# Searching films with (100) faces for a wanted surface energy

Which of 12 films with (100) faces has a surface energy of 1.319 J/m², within 0.040 J/m²? We calculate the surface energy with MACE-MPA-0+D3(BJ) in MACE, one candidate at a time.

The following table collects the mean nearest-neighbour distance of the candidates, as earlier calculations give it.

```
candidate	crystal structure	film	mean nearest-neighbour distance (Å)
LaCuSO(100)	P4/nmm	6.0 Å	2.2620
Ga5As2P3(100)	I-4m2	7.9 Å	2.3606
ZnSiN2(100)	Pna2_1	7.9 Å	1.7579
Sr2GaSbO6(100)	I4/m	11.0 Å	2.0579
MgSnO2(100)	P4/nmm	7.8 Å	2.0341
PbSbS2Br(100)	C2/m	13.7 Å	2.6665
Mg2CdSeS2(100)	Cmc2_1	12.3 Å	2.4417
HfTiO4(100)	C2/m	15.4 Å	1.9475
KLaTi2O6(100)	I-42m	10.9 Å	1.9997
Hg5SeS4(100)	I-4m2	6.3 Å	2.5393
In2O3(100)	Pbcn	16.0 Å	2.1333
Al2O3(100)	C2/m	17.4 Å	1.7938
```

Earlier results for films with (100) faces guide the search. In these crystals, the surface energy is mostly lower when the mean nearest-neighbour distance is larger.

We begin with Ga5As2P3(100) and obtain 0.908 J/m². Too low, so we pick a crystal with a smaller mean nearest-neighbour distance, namely In2O3(100) at 2.1333 Å. It yields 1.410 J/m². From a straight line through the last two results, the target corresponds to a mean nearest-neighbour distance of about 2.1745 Å. Of the crystals left, LaCuSO(100) (2.2620 Å) fits best and returns 1.194 J/m². The search ends here without a match. The results so far, together with the rule that guides the search, place the wanted crystal at a mean nearest-neighbour distance between 2.1333 Å and 2.2620 Å, but none of the untried candidates falls in that range. The closest result is that of In2O3(100), at 1.410 J/m².